Let's search 13 crystals that contain cobalt for one whose density comes to 8.69 g/cm³, within 0.30 g/cm³, calculating one candidate at a time with PBEsol in VASP.

The table gives the mean atomic mass for all the candidates, known beforehand.

| candidate | structure | mean atomic mass (u) |
|---|---|---|
| Fe2CoPtB2 | Pma2 | 65 |
| TlCo2S2 | I4/mmm | 77 |
| ZrCoN2 | R-3m | 45 |
| CoNi7 | Fm-3m | 59 |
| Ga3Co | P4/mmm | 67 |
| CoNi3W8 | Pm-3m | 142 |
| Fe2CoPt | Pmmm | 91 |
| Ta2Co | antifluorite | 140 |
| Al2Co2NiAg | P-4m2 | 56 |
| LuCo5 | P6/mmm | 78 |
| Al2CoNi | Pmma | 43 |
| Co2PtSnO4 | C2/m | 62 |
| Fe2CoNi | Cmcm | 57 |

Going by earlier results for crystals that contain cobalt, those whose mean atomic mass is higher mostly have a density that is higher. That steers the next pick. Starting with Co2PtSnO4, we get a density of 9.53 g/cm³. The result exceeds the target, and the search turns to a lower mean atomic mass. The choice is Fe2CoNi, at 57 u, which yields 8.71 g/cm³. So the search is over, since this crystal is the one being looked for.